This page records a search among 15 crystals of space group I-42m for a formation energy of -0.979 eV/atom, with a tolerance of 0.100 eV/atom. Each candidate is calculated in turn with MACE-MPA-0 in MACE.

Earlier calculations give the following mean nearest-neighbour distances for the candidates.

```
candidate   mean nearest-neighbour distance (Å)
GaInTl2Se4                                2.732
Mg2InAgS4                                 2.491
Sc2ZrPbO6                                 2.158
HfAl2PbO6                                 2.021
CdCu2SnSe4                                2.497
LuScAl2O6                                 1.937
KNa2PS4                                   2.411
SiGe7                                     2.438
LaYSc2O6                                  2.140
SrSn2PbO6                                 2.192
BeCdSn2As4                                2.421
ZrHf2TiO8                                 1.985
SrTi2SnO6                                 2.112
ZrZnCu2Se4                                2.474
CaMgTi2O6                                 2.030
```

The choice is guided by earlier results for crystals of space group I-42m, in which candidates with a larger mean nearest-neighbour distance mostly have a higher formation energy.

Starting with SrSn2PbO6, the result is -1.960 eV/atom. Since the value is too low, a crystal with a larger mean nearest-neighbour distance comes next. That is BeCdSn2As4, at 2.421 Å, and it yields -0.142 eV/atom. The last two results, taken on a straight line, reach the target at a mean nearest-neighbour distance of approximately 2.316 Å. The candidate closest to this value is KNa2PS4 (2.411 Å), for which the result is -0.934 eV/atom. This is the crystal in question, found after three runs.